**Crystals of space group R3m: selection by minimum direct gap**

The task is to find, among 10 crystals of space group R3m, one with a minimum direct gap of 1.5 eV to within 0.1 eV. Candidates are calculated one by one with r2SCAN in VASP 6.6.1. The geometries were taken from an earlier relaxation with LDA.

Each candidate's mean atomic mass, known beforehand, is given in the table below.

| candidate | mean atomic mass (u) |
|---|---|
| Si5Sn3 | 62.1 |
| ScZnAlO4 | 28.8 |
| SiGe9 | 68.2 |
| CaPt3PbO8 | 73.9 |
| HfSi4GeN8 | 34.0 |
| CaSnO3 | 41.4 |
| MgHgSe2 | 95.7 |
| Mg2SeS | 39.9 |
| MgZn4PbS6 | 57.1 |
| Ga2In2As3P | 78.1 |

The choice is guided by earlier results for crystals of space group R3m, in which a higher mean atomic mass is mostly accompanied by a smaller minimum direct gap. Si5Sn3 is taken first. Its minimum direct gap is 0.2 eV. The result falls short of the target. The next candidate is therefore CaSnO3, whose mean atomic mass is lower at 41.4 u, and it yields 3.7 eV. A linear estimate from the last two results places the target near a mean atomic mass of 54.4 u. The closest remaining candidate is MgZn4PbS6, at 57.1 u, which yields 1.5 eV. This crystal meets the target within the tolerance and is the one sought, found after three runs.